Target: a mean nearest-neighbour distance of 2.7266 Å (within 0.0007 Å) for Bi5SbS9 (single layer). The biaxial strain in its plane is varied and each setting is calculated with PET-OMAD-S in UPET. The entries for this crystal cover 0, +1, +2 and +3 % and no other settings.

The search begins at +2 % with a result of 2.7308 Å. The current result is too high, and stretching a crystal usually moves its atoms apart. The search therefore moves to +1 %. This gives 2.7262 Å. This value is close enough to 2.7266 Å, so no further runs are needed. Total: two runs. The runs, interpolated, place exactly 2.7266 Å near +1.09 %.